Which of 9 crystals of two elements has a maximum zone-centre phonon frequency without LO shift of 202 cm⁻¹, to within 30 cm⁻¹, is determined by calculating one candidate after another with HSE06 in VASP.

The mean nearest-neighbour distance of each candidate, known from earlier calculations, is listed in the following table.

| candidate | mean nearest-neighbour distance (Å) |
|---|---|
| Cu2Se (Pn-3m) | 2.27 |
| MgO (rock salt) | 2.10 |
| ZnTe (P6_422) | 2.70 |
| SiO2 (I-42d) | 1.61 |
| ZnO (wurtzite) | 1.98 |
| SrS2 (Immm) | 2.42 |
| CdSe (wurtzite) | 2.66 |
| CdS (wurtzite) | 2.55 |
| BP (wurtzite) | 1.95 |

For crystals of two elements, a larger mean nearest-neighbour distance has been found in earlier results to go mostly with a lower maximum zone-centre phonon frequency without LO shift, and the selection was guided accordingly.

The search is started with MgO, which gives 400 cm⁻¹. This result is too high, so a crystal with a larger mean nearest-neighbour distance is taken next: Cu2Se, with a mean nearest-neighbour distance of 2.27 Å. It gives 315 cm⁻¹. From a linear estimate, a mean nearest-neighbour distance of about 2.50 Å is expected to give the target. The calculation is therefore performed for CdS (2.55 Å), the closest remaining candidate, giving 297 cm⁻¹. A crystal with a larger mean nearest-neighbour distance is required because the result lies above the target. CdSe, with a mean nearest-neighbour distance of 2.66 Å, is calculated next and gives 184 cm⁻¹. This is within the tolerance of the target, 202 cm⁻¹, and this crystal is therefore identified as the one sought. The search ended after four runs.